Among 9 crystals of space group R3m, one with a minimum direct gap of 1.162 eV, within 0.060 eV, is sought. Candidates are calculated one at a time with PBE+D3(BJ) in GPAW 26.7.0.

Values of volume per atom for the candidates, taken from earlier calculations:

| candidate | volume per atom (Å³) |
|---|---|
| ScInTeSe2 | 26.088 |
| InBiSe3 | 26.497 |
| HgPbTeSe | 35.149 |
| CaMgPCl | 22.503 |
| Sb3AsSe3 | 28.611 |
| CaMgPI | 25.762 |
| AlBiO3 | 11.278 |
| CaMgPBr | 23.760 |
| WMo3Se4S4 | 18.326 |

Among crystals of space group R3m, those with a larger volume per atom have mostly had a smaller minimum direct gap in earlier results, and the choice of candidates follows this. First candidate: HgPbTeSe, giving 0.862 eV. Too low. Next is Sb3AsSe3, whose volume per atom is smaller at 28.611 Å³, giving 1.149 eV. The value falls inside the tolerance, so the search stops with this crystal.